The question is at which biaxial strain in the (001) plane the mean nearest-neighbour distance of LuScTa2O8 (P2) reaches 1.9567 Å, within 0.0004 Å. Calculations with PBEsol in VASP 6.6.1 answer it. Runs are available only at -2.25, -1.5, -0.75 and 0 %.

The first run, at 0 %, gives 1.9620 Å. So far the result is too high. Because stretching a crystal usually moves its atoms apart, the search moved to -0.75 %. That run gave 1.9594 Å.

From a straight line through the last two runs, the target lies at about -1.53 %. At -1.5 %, the nearest setting, the result is 1.9566 Å. No further runs are needed. The tolerance is met.